# Tuning the minimum direct gap of SnPbO3 (Amm2) by strain along [001] under uniaxial stress

I want to know at what strain along [001] under uniaxial stress the minimum direct gap of SnPbO3 (Amm2) comes to 2.13 eV, within 0.01 eV, and I determine this from PBE calculations run in GPAW. My runs are limited to -3, -2, -1 and 0 %.

Starting point: 0 %, with a result of 1.95 eV. I began at one end of the available settings. The value was too low, so the only settings left to try were on one side, and I continued with −2 %. It gave 2.10 eV. The direction was right, but the step was too short. The next run is at −3 %, with 2.13 eV. The result is within tolerance of the target, so no further runs are needed. Total: three runs.